This section searches 10 crystals that contain silicon for one with a minimum direct gap of 3.1 eV to within 0.2 eV, calculating the minimum direct gap of each candidate in turn with r2SCAN in VASP 6.6.1. Structures: relaxed with PBE prior to the calculations reported here.

Known mean atomic mass of the candidates:

| candidate | structure | mean atomic mass (u) |
|---|---|---|
| HfSiGeN4 | Cm | 47.9 |
| Mg2SiSnN4 | I-4 | 31.4 |
| Y2SiGeO7 | Cm | 35.5 |
| Si3CO8 | P3m1 | 18.7 |
| Si2PbC3 | P3m1 | 49.9 |
| Si3CO8 | Fmm2 | 18.7 |
| YAlSi2O7 | C2/m | 25.8 |
| Al2SiO5 | Cmcm | 20.3 |
| Hf2SiGeO8 | Cmm2 | 48.8 |
| Zr2SiGeO8 | Cmm2 | 34.3 |

Among crystals that contain silicon, a higher mean atomic mass mostly goes with a smaller minimum direct gap, according to earlier results. The choice of the next candidate follows this trend.

First, Si3CO8 (Fmm2) is calculated, giving 6.0 eV. The result is too high. Zr2SiGeO8, with a higher mean atomic mass of 34.3 u, follows and gives 3.0 eV. This is within the tolerance of the target, so this crystal is the one sought.